Matching a wanted elastic constant C11 among crystals of space group P3m1

Among 11 crystals of space group P3m1, we seek one whose elastic constant C11 is 96 GPa, within 7 GPa. Calculations with PET-MAD-S 1.6+D3(BJ) in UPET check the candidates one at a time. For each candidate, the mean nearest-neighbour distance comes from earlier calculations. They are listed here.

```
candidate   mean nearest-neighbour distance (Å)
In4Se3S                                   2.613
GaIn7TeSe7                                2.647
GeSeS                                     2.468
GePbC2                                    2.046
In4TeSe2S                                 2.665
Be3CdSeS3                                 2.140
AsTeI                                     2.877
Ga3InTe4                                  2.616
SiPbC2                                    1.971
Ge2SeS3                                   2.435
Ga3SbAsP                                  2.428
```

Earlier results for crystals of space group P3m1 show a pattern. Those with a larger mean nearest-neighbour distance mostly have a lower elastic constant C11. This guides the choice of the next candidate.

First up is Ge2SeS3, with an elastic constant C11 of 137 GPa. That is too high. So the next crystal should have a larger mean nearest-neighbour distance. We pick In4Se3S, with 2.613 Å. It gives 72 GPa. To bring the value up, we need a smaller mean nearest-neighbour distance. GeSeS has 2.468 Å and gives 129 GPa. The search ends here without a match. Going by the results so far and the rule behind the search, the wanted crystal should have a mean nearest-neighbour distance between 2.468 Å and 2.613 Å. None of the untried candidates falls in that range. The closest result came from In4Se3S, at 72 GPa.